On the choice of biaxial strain in the (001) plane that gives Mn3Al (I4/mmm) a desired in-plane stress

We ask what biaxial strain in the (001) plane brings the in-plane stress of Mn3Al (I4/mmm) to -3.44 GPa, allowing a deviation of 0.30 GPa. The answer is sought through calculations with PET-OMat-S in UPET 0.3.1. Runs are possible at no settings other than -2, -1, +1 and +2 %, so the question can be answered only to within the spacing of this set.

A first calculation at -1 % yields -0.93 GPa. It is known that more stretching needs more tensile stress. With the current value too high, this fixes the side on which the search must continue, and the run with -2 % returned -3.64 GPa. This lies within the tolerance, and the search ends here. The setting that gives exactly -3.44 GPa lies, by interpolation between the runs, at about -1.93 %.